The aim is to find the pressure at which Pd2Si (P6_3/mmc) reaches a volume per atom of 13.51 Å³, to within 0.05 Å³. We use PBEsol calculations, run in Quantum ESPRESSO. The workflow supports runs at 0, 5, 10, 15 and 20 GPa and at no other settings.

To begin with, we calculate at 0 GPa and get 13.87 Å³. The value so far is too high. Since pressure lowers the volume per atom, the next setting to try is 5 GPa, which gave 13.54 Å³. That is within the tolerance, so the search stops here.